The mean nearest-neighbour distance of AlBN2 (single layer) is to reach 1.551 Å, within 0.001 Å, by a suitable choice of strain along a shortest lattice vector under uniaxial stress. Calculations with PBE in VASP 6.6.1 find it. Runs are possible only at 0, +1.5, +3 and +6 %.

Run 1, at 0 %, gives 1.539 Å. Because stretching a crystal usually moves its atoms apart, a result that is too low calls for +1.5 % next. It gives 1.545 Å.

A linear estimate gives about +3.0 %. The nearest setting that can be run is +3 %. It gives 1.551 Å. The result meets the target 1.551 Å within the tolerance, so no further run is needed.

For reference, all runs of this exercise are tabulated below in the order performed.

<table>
<tr><th>strain (%)</th><th>mean nearest-neighbour distance (Å)</th></tr>
<tr><td>0</td><td>1.539</td></tr>
<tr><td>1.5</td><td>1.545</td></tr>
<tr><td>3</td><td>1.551</td></tr>
</table>